Among 9 crystals of space group P4/nmm that contain molybdenum, the one with a formation energy of −0.1783 eV/atom, within 0.0400 eV/atom, was sought by calculating one candidate after another with PBEsol in the unnamed code. Previous calculations supply the mean nearest-neighbour distance for all candidates, listed in the table that follows.

| candidate | mean nearest-neighbour distance (Å) |
|---|---|
| TiMo2N | 2.1840 |
| AgMo | 2.6679 |
| TaMo | 2.7451 |
| WMo | 2.7184 |
| RuMoN | 2.2551 |
| WMoO6 | 1.8099 |
| TiCuMo | 2.6090 |
| ZrMoN2 | 2.1721 |
| TaMoN | 2.1667 |

Since earlier results for crystals of space group P4/nmm that contain molybdenum mostly pair a larger mean nearest-neighbour distance with a higher formation energy, candidates were chosen with this in mind. The search begins with TiMo2N, which gives a formation energy of −0.8723 eV/atom. The value is too low, which points to a crystal with a larger mean nearest-neighbour distance, and TiCuMo, whose mean nearest-neighbour distance is 2.6090 Å, yields −0.1707 eV/atom. That matches −0.1783 eV/atom within the tolerance, so this crystal is the one being looked for.